## Searching crystals that contain lithium for the desired elastic constant C11

Among 11 crystals that contain lithium, the one with an elastic constant C11 of 28.76 GPa, within 5.00 GPa, was sought by calculating one candidate after another with r2SCAN in GPAW 26.7.0.

The table below lists the volume per atom of each candidate, as known from earlier calculations.

| candidate | volume per atom (Å³) |
|---|---|
| Li3In (Fm-3m) | 18.458 |
| LiGa2Ir (Heusler) | 13.721 |
| Li2TlPb (Heusler) | 21.397 |
| LiPt (CsCl type) | 12.706 |
| LiTl (Fd-3m) | 21.680 |
| LiGaGe (half-Heusler) | 17.683 |
| LiGa2Co (Heusler) | 12.347 |
| LiCdAuSn (F-43m) | 19.215 |
| LiGa (Fd-3m) | 14.948 |
| Ca2LiGa (Heusler) | 26.287 |
| Li2CdGe (Heusler) | 16.355 |

Since earlier results for crystals that contain lithium mostly pair a larger volume per atom with a lower elastic constant C11, candidates were chosen with this in mind. For LiGa2Co, the first candidate, the calculated elastic constant C11 is 156.65 GPa. Since the result lies above the target, the next candidate has a larger volume per atom. It is LiTl, at 21.680 Å³, and it gives 29.47 GPa. That matches 28.76 GPa within the tolerance, so this crystal is the one being looked for.